# Ga4C (R-3m) and share of Ga replaced by Al: a step-by-step search for a wanted density

Here we search for the share of Ga replaced by Al that brings the density of Ga4C (R-3m) to 2.03 g/cm³, to within 0.10 g/cm³. Each trial is a calculation with PBE in GPAW. Only 0, 33.3, 41.7, 83.3 and 100 % are available as settings for the runs, and any answer must be chosen from among them.

The first run is made at 83.3 % and gives a value of 2.51 g/cm³. This is too high, but from a single run we cannot yet tell which way to go, so we make a second run at 33.3 %. It gives 3.94 g/cm³. Since the result got worse, we go in the opposite direction to 100 % and obtain 2.01 g/cm³. The result lies within the tolerance, which means the search is finished. Reaching 2.03 g/cm³ took three runs. For a more precise answer, interpolation between the runs puts exactly 2.03 g/cm³ at about 99.33 %.